The target is a mean nearest-neighbour distance of 2.67 Å, within 0.03 Å, among 13 crystals of space group Cmmm. Each candidate is calculated in turn with MACE-MPA-0, using MACE. Below, the candidates appear with their mean atomic mass, which is known in advance.

| candidate | mean atomic mass (u) |
|---|---|
| HfNbO4 | 55.9 |
| YAl3N4 | 28.2 |
| LaNbO4 | 49.3 |
| FeCo5Pt6 | 126.7 |
| W2MoO9 | 50.6 |
| TaNbAl2O8 | 38.0 |
| ZnCd3O4 | 58.3 |
| NbVO4 | 34.6 |
| FeCoPt2 | 126.2 |
| VCrO4 | 27.8 |
| MnFe4Co3 | 56.9 |
| HfTi3S4O4 | 42.9 |
| Ni3Cu | 59.9 |

For crystals of space group Cmmm, earlier results show that the mean nearest-neighbour distance is mostly larger where the mean atomic mass is higher. This rule guides which candidate comes next.

NbVO4 comes first. Its mean nearest-neighbour distance is 2.01 Å. Since the result falls short of the target, FeCoPt2 follows, its mean atomic mass being higher at 126.2 u. The result is 2.68 Å. This is the crystal the search was looking for, found after two runs.